The question addressed here is what biaxial strain in the (001) plane gives RhIr (P4/mmm) a volume per atom of 13.87 Å³, to within 0.02 Å³. Each step is a calculation with PBE, carried out in VASP 6.6.1. The available settings are limited to -2.25, -1.5, -0.75 and 0 %.

The search begins at 0 %, which yields 14.25 Å³. The current value is too high, and stretching a crystal usually gives it more volume. The search therefore continued with −1.5 %, which produced 14.00 Å³.

The last two runs, joined by a straight line, point to about −2.28 %. Taking the nearest available setting, −2.25 %, gives 13.88 Å³. The value is accepted, being within the tolerance, and the search ends.